Among 14 crystals that contain cadmium, we look for one with a volume per atom of 32.2 Å³, within 0.7 Å³. The volume per atom is calculated with LDA using VASP, for one candidate after another. Each candidate's mean atomic mass is known in advance. The values are as follows.

| candidate | structure | mean atomic mass (u) |
|---|---|---|
| Ca2CdO3 | P-3m1 | 40.1 |
| ZnCd3S4 | Cm | 66.4 |
| BeCdSeS | Pmm2 | 58.1 |
| CaY4CdSe8 | F-43m | 81.4 |
| ZnCd2Hg3Te6 | Cm | 138.1 |
| CdF2 | fluorite | 50.1 |
| CdHgO2 | P4/mmm | 86.2 |
| In2Cd3GeO8 | Cm | 54.8 |
| Zn4CdTe5 | I-4m2 | 101.2 |
| Cd4Te3Se | R-3m | 113.9 |
| MgCdSeS | P3m1 | 61.9 |
| Cd2AsBr | R3m | 94.9 |
| Cd3As2 | Pn-3m | 97.4 |
| Zn3CdSe3S | R3m | 72.2 |

In earlier results for crystals that contain cadmium, the mean atomic mass and the volume per atom have mostly risen together, so that a higher mean atomic mass usually means a larger volume per atom. We follow this pattern when choosing the next candidate.

The first candidate is Cd4Te3Se, with a volume per atom of 25.1 Å³.

As the value falls short of the target, a crystal with a higher mean atomic mass is chosen next. This is ZnCd2Hg3Te6, at 138.1 u, and the result is 32.3 Å³.

This matches the target within the tolerance, so this crystal is the one we were looking for.